# Adjusting the strain along [001] under uniaxial stress to set the density of TaNO (P2_1/c)

For TaNO (P2_1/c), we search for the strain along [001] under uniaxial stress that brings the density to 10.71 g/cm³ within 0.01 g/cm³. Each run is a CHGNet 0.3.0 calculation in the chgnet package. The choice is limited to -3.6, -2.4, -1.2 and 0 %. Runs at other settings are not possible.

The search begins at 0 %, with a result of 10.66 g/cm³. The result so far is too low, and stretching a crystal usually lowers its density. On that basis the search continues with -2.4 %, which returns 10.77 g/cm³. Following a straight line through the last two runs leads to roughly -1.1 %. The closest available setting, -1.2 %, yields 10.71 g/cm³. Since this is within the tolerance, we stop here.